The target for B2SbP (R3m) is a density of 4.683 g/cm³, within 0.010 g/cm³. The setting to find is the biaxial strain in the (0001) plane, and PBEsol calculations in VASP are used for it. Calculations can be done at 0, +1, +2 and +3 % and at no other setting.

Run one is at 0 % and yields 4.935 g/cm³. So far the result is too high. We know that stretching a crystal usually lowers its density. That points to +2 %, which gives 4.768 g/cm³. The linear estimate from the last two runs is about +3.0 %. The closest available setting is +3 %, and it gives 4.688 g/cm³. Close enough to the target of 4.683 g/cm³. The search ends after three runs.